**Finding the right biaxial strain in the (100) plane for a chosen strain normal to the plane in ThSbTe (P4/nmm)**

Calculations with SevenNet-0, run in SevenNet, are used here to find the biaxial strain in the (100) plane that brings the strain normal to the plane of ThSbTe (P4/nmm) to 1.5 % within 0.3 %. The search is confined to -2, -1, +1 and +2 %, as these are the only settings at which runs can be made.

Starting at -2 %, the calculation gives 2.6 %.
The result so far is too high, and physics points the way: a crystal that is stretched in a plane usually gets thinner across it. Moving accordingly to -1 % gives 1.4 %.
That meets the target within the tolerance, so no further runs are needed.
Strictly, interpolation between the runs suggests 1.5 % is hit at about -1.08 %.